**Tuning the volume per atom of Au8Sn (I4/mmm) by share of Au replaced by Ag**

Using the unnamed code with HSE12s, we change the share of Au replaced by Ag for Au8Sn (I4/mmm) until its volume per atom lies within 0.02 Å³ of 18.20 Å³. The available settings are 0, 25, 50, 87.5 and 100 %, and no others.

The run at 25 % comes first and returns 18.17 Å³. The value is too low, and with only one run the direction is open, so a second run is made at 50 %. Result: 18.25 Å³. The target 18.20 Å³ is bracketed by the neighbouring settings 25 % and 50 %, but neither result is close enough, so the search stops without a hit. 25 % is closest at 18.17 Å³. Interpolating linearly yields about 34 %.